**Target volume per atom of LiAlO2 (R-3m): scan over strain along [0001] under uniaxial stress**

The aim was to find the strain along [0001] under uniaxial stress at which the volume per atom of LiAlO2 (R-3m) reached 8.187 Å³, within 0.005 Å³. This was answered with PBE calculations in VASP 6.6.1. Only the settings -1.5, -1, -0.5 and 0 % were available for the runs.

The first run, at 0 %, gave 8.258 Å³. So far the value had been too high. It is known that stretching a crystal usually gives it more volume. On that basis −0.5 % was chosen next, and it gave 8.221 Å³.

A straight line through the last two runs reached the target at about −0.96 %. The nearest setting available, −1 %, gave 8.185 Å³. This was within the tolerance, and the search ended after three runs.